### Matching a required band gap within crystals of four elements

Which of 14 crystals of four elements has a band gap of 4.51 eV, within 0.20 eV? The band gap is calculated with r2SCAN+rVV10 in VASP 6.6.1, one candidate at a time. Structures were relaxed beforehand with PBEsol. The candidates and their known mean atomic mass are as follows.

| candidate | mean atomic mass (u) |
|---|---|
| BaSrHf2O6 (Amm2) | 67.79 |
| Ti2V2WC5 (R-3m) | 44.15 |
| BaHfPCl (R3m) | 95.56 |
| Mg4Te2SeS (Amm2) | 57.93 |
| ZrNbPb2O6 (Pmm2) | 69.45 |
| BaSr2Nb3O9 (P4/mmm) | 49.02 |
| HfTiPb2O6 (P4mm) | 73.68 |
| NaLiNb2O6 (R3) | 31.17 |
| Al4GaIn3O12 (R3) | 35.70 |
| Al2SiGeO7 (Cm) | 24.24 |
| TiNbSi3Ge (C222) | 49.61 |
| BaCaTi2O6 (Amm2) | 36.91 |
| MgSc4CdO8 (F-43m) | 31.75 |
| ZrHf2TiO8 (Amm2) | 52.01 |

Among crystals of four elements, those with a higher mean atomic mass have mostly had a smaller band gap in earlier results, and the search uses this. First candidate: HfTiPb2O6. Its band gap comes out as 2.83 eV. The result lies below the target, so Mg4Te2SeS is tried next, as its mean atomic mass is lower (57.93 u). It gives 2.34 eV. The rule of thumb fails for Mg4Te2SeS, whose result lies further from the target. The mean atomic mass is not the only factor. Since we are below the target, we move to a lower mean atomic mass and try Al4GaIn3O12, with a mean atomic mass of 35.70 u. This gives 3.41 eV. The value lies below the target, so Al2SiGeO7 is chosen for its lower mean atomic mass, 24.24 u. It yields 4.41 eV. The result is within the tolerance. This crystal is the one sought, found after four runs.